Target: band gap of 4.852 eV, tolerance 0.100 eV, among 14 crystals of space group P1. Band gap is computed per candidate, using SCAN in VASP. Before this step, each structure was relaxed with PBEsol.

Mean atomic mass, already available, per candidate:

```
candidate     mean atomic mass (u)
GeSnBi2Te5                   138.6
Si5GeSn2                      56.3
HfW3Se8                      113.5
La3Y3TaNbO14                  53.7
Zn4Si2GeSnN8                  38.8
Zn6AlGa2BN8                   37.9
MgZnCdO3                      41.7
HfSiGe2N4O2                   44.0
ReWMo2As4P4                   82.1
TaNbN                         96.0
SiGeO4                        27.5
Te2Se7                        89.8
Sc2Al2GaInN6                  34.4
YSc2AlN4                      32.7
```

The choice follows a trend seen before in crystals of space group P1. A higher mean atomic mass there mostly means a smaller band gap. Run 1, Si5GeSn2: 0.333 eV. The result is below target, so SiGeO4, with a lower mean atomic mass of 27.5 u, is next. It gives 4.838 eV. This crystal is the one the search was looking for.